Question: which of 8 crystals with the Heusler structure that contain lead has a minimum optical phonon frequency of 56.0 cm⁻¹, within 2.0 cm⁻¹? The minimum optical phonon frequency is calculated with PBEsol in Quantum ESPRESSO, one candidate at a time. Already known for every candidate is its mean atomic mass:

| candidate | mean atomic mass (u) |
|---|---|
| CdAg2Pb | 134 |
| TaNi2Pb | 126 |
| Li2MgPb | 61 |
| YPd2Pb | 127 |
| LiPd2Pb | 107 |
| LiSnPb2 | 135 |
| YCu2Pb | 106 |
| CdCu2Pb | 112 |

Since earlier results for crystals with the Heusler structure that contain lead mostly pair a higher mean atomic mass with a lower minimum optical phonon frequency, the search is guided by the mean atomic mass.

1. The search starts with CdAg2Pb, which gives 69.7 cm⁻¹.
2. Too high, so next a crystal with a higher mean atomic mass: LiSnPb2, at 135 u. It gives 55.6 cm⁻¹.

This crystal meets the target 56.0 cm⁻¹, and the search ends.